At which pressure does the lattice parameter a of AlB3As2N6 (P3m1) come to 2.661 Å, within 0.001 Å? Calculations with rev-vdW-DF2 in VASP 6.6.1 answer the question. The data set contains runs at 0, 1, 2 and 4 GPa only.

We start at 0 GPa and obtain 2.665 Å. So far the result is too high. Because pressure usually shortens the lattice parameters, the next run uses 2 GPa and obtains 2.658 Å. A straight line through the two latest runs hits the target at roughly 1.1 GPa. At 1 GPa, the nearest available setting, the result is 2.662 Å. This value falls within the tolerance of the target, so the search ends here after three runs.

The table below lists every run described above, in the order we made them.

| pressure (GPa) | a (Å) |
|---|---|
| 0 | 2.665 |
| 2 | 2.658 |
| 1 | 2.662 |